The mean nearest-neighbour distance of crystals that contain selenium and the search for a specified value

Among 11 crystals that contain selenium, one with a mean nearest-neighbour distance within 0.02 Å of 1.89 Å is sought. Calculations are performed with r2SCAN in VASP for a single candidate at a time.

The following table gives the known mean atomic mass for every candidate.

| candidate | mean atomic mass (u) |
|---|---|
| Rb2Li2SeS (P4mm) | 49.31 |
| Cd4PbSe5 (C2/m) | 105.17 |
| Pb4Te3Se (P4/mmm) | 161.32 |
| NbSe (NiAs type) | 85.94 |
| Ag2HgSnSe2S2 (Cm) | 94.64 |
| MgZn7Se2S6 (P3m1) | 52.02 |
| MgSnSeC (Aem2) | 58.50 |
| Zn4TeSeS2 (Cm) | 66.53 |
| Cu3AgSe2 (R-3m) | 76.08 |
| Zn4Se3S (P3m1) | 66.31 |
| Na2CdSe2O6 (R-3m) | 37.48 |

For crystals that contain selenium, earlier results indicate that the mean nearest-neighbour distance is mostly larger where the mean atomic mass is higher. This trend is used to choose the next candidate. Pb4Te3Se is calculated first. Its mean nearest-neighbour distance is 3.18 Å. The value is above the target. A lower mean atomic mass is therefore sought, and Na2CdSe2O6 (37.48 u) is calculated next, giving 1.89 Å. Accordingly, this is the crystal sought, and the search is concluded.